# Searching crystals that contain magnesium for a given band gap

Task: among 13 crystals that contain magnesium, identify one whose band gap is 4.825 eV to within 0.200 eV. The band gap is obtained with PBE calculations in FLEUR, one crystal at a time. Before these calculations, the structures were relaxed with PBEsol.

Known values of mean atomic mass for the candidates:

\begin{tabular}{lr}
\hline
candidate & mean atomic mass (u) \\
\hline
Mg2Sn (P6\_3/mmc) & 55.8 \\
MgZr2O5 (Cmcm) & 35.8 \\
MgAuPt4 (P-6) & 166.9 \\
Mg2Cd (antifluorite) & 53.7 \\
Mg2SiO4 (P-3m1) & 20.1 \\
Mg2ZnCdO4 (C2/m) & 36.3 \\
MgZnAgSn (F-43m) & 79.1 \\
Mg2ScSe3F (P-6m2) & 49.9 \\
Mg2MoAs2F (P-6m2) & 52.2 \\
CsMgCl3 (R-3m) & 52.7 \\
MgSnPbBr6 (P312) & 92.2 \\
Mg3Ag (P6\_3/mmc) & 45.2 \\
Mg2ZnCdO4 (R-3m) & 36.3 \\
\hline
\end{tabular}

We are guided by earlier results for crystals that contain magnesium: where the mean atomic mass is higher, the band gap is mostly smaller.

The first candidate is Mg3Ag. Its band gap comes out at 0.000 eV. The result is too low, so a crystal with a lower mean atomic mass comes next: Mg2SiO4, with a mean atomic mass of 20.1 u. It gives 4.805 eV. This is the crystal we were looking for, so the search ends here.